Searching crystals with the fluorite structure for a given density

Among 15 crystals with the fluorite structure, we look for one with a density within 0.40 g/cm³ of 8.19 g/cm³. Calculations with PBEsol in the unnamed plane-wave code are run for one candidate at a time. The mean atomic mass of every candidate is already known and is listed below.

| candidate | mean atomic mass (u) |
|---|---|
| CeO2 | 57 |
| LaN2 | 56 |
| CoSi2 | 38 |
| HfCl2 | 83 |
| LuN2 | 68 |
| CoW2 | 142 |
| AuSn2 | 145 |
| TiF2 | 29 |
| CaO2 | 24 |
| NiGe2 | 68 |
| HfBr2 | 113 |
| BaO2 | 56 |
| TiCl2 | 40 |
| AuPd2 | 137 |
| LaH2 | 47 |

For crystals with the fluorite structure, earlier results show that mean atomic mass and density mostly rise together: a higher mean atomic mass usually means a higher density. The choice follows from this. We begin with TiCl2. Its density comes out as 3.45 g/cm³. This is too low, so the next candidate should have a higher mean atomic mass: HfCl2, with 83 u. It gives 7.17 g/cm³. To bring the value up, we pick a crystal whose mean atomic mass is higher: HfBr2, at 113 u. The result is 8.09 g/cm³. Its value matches the target of 8.19 g/cm³ within the tolerance, and the search stops after three runs.